Target: a density of 4.9 g/cm³ ± 0.1 g/cm³ for NbO2 (Cm). The setting varied is share of O replaced by S, and each run is an rVV10 calculation in VASP 6.6.1. The available settings are limited to 0, 25, 50, 75 and 100 %.

At 50 %, the starting point, the result is 4.6 g/cm³.

This is too low, and a single run does not show which direction to take, so a second run is made at 75 %. It gives 4.4 g/cm³.

Reversing direction, the next calculation is at 25 %. It gives 4.9 g/cm³.

This meets the target within the tolerance, and the search finished after three runs.